# A crystal with a set ionisation energy among films that contain magnesium

Which of 11 films that contain magnesium has an ionisation energy of 7.034 eV, within 0.100 eV? Ionisation energy is calculated one candidate at a time with r2SCAN in GPAW.

Earlier calculations give the mean nearest-neighbour distance of each candidate:

| candidate | crystal structure | film | mean nearest-neighbour distance (Å) |
|---|---|---|---|
| SrMgSe2(110) | P4/mmm | 5.9 Å | 2.7706 |
| MgSe(001) | rock salt | 13.6 Å | 2.6898 |
| LiMgAs(110) | half-Heusler | 6.6 Å | 2.6119 |
| Mg2Si(111) | antifluorite | 11.0 Å | 2.7094 |
| MgTe(10-10) | wurtzite | 7.9 Å | 2.7190 |
| Mg2Ge(111) | antifluorite | 14.7 Å | 2.7328 |
| MgPbTeSe(11-20) | R3m | 6.4 Å | 2.7342 |
| MgC2(001) | I4/mmm | 16.9 Å | 1.5672 |
| MgCdSeS(11-20) | P3m1 | 4.2 Å | 2.4313 |
| MgS(001) | rock salt | 15.5 Å | 2.5702 |
| MgSnAs2(110) | I-42d | 4.3 Å | 2.5245 |

In earlier results for films that contain magnesium, the ionisation energy is mostly lower when the mean nearest-neighbour distance is larger. This is used to pick candidates. Beginning with MgSe(001), the result is 5.548 eV. The result is too low, so MgCdSeS(11-20) follows, its mean nearest-neighbour distance smaller at 2.4313 Å. Result 6.606 eV. The value lies below the target, and a candidate with a smaller mean nearest-neighbour distance is taken: MgC2(001) (1.5672 Å), which gives 6.966 eV. This crystal lies within tolerance of the target, and the search is complete.